Here I looked for the biaxial strain in the (100) plane that gives GaCuSeS (Cc) a density of 4.65 g/cm³, allowing a deviation of 0.02 g/cm³. All runs used PBE in GPAW. One thing to be aware of is that the setting cannot be varied freely. Runs are possible at -2.4, -1.2, 0, +1.2 and +2.4 % and at no other values.

The first run, at 0 %, gives 4.82 g/cm³. The current result is too high, and stretching a crystal usually lowers its density. Putting those two together, the next setting to try was +1.2 %. It gave 4.74 g/cm³.

If the value changed linearly, the target would be reached near +2.5 %. So the next run is at +2.4 %, the nearest setting available, giving 4.66 g/cm³. Since this is within the tolerance, the search is finished, with three runs in total.

The table below collects all of these runs, in the sequence in which they were carried out.

```
strain (%)  density (g/cm³)
0                      4.82
1.2                    4.74
2.4                    4.66
```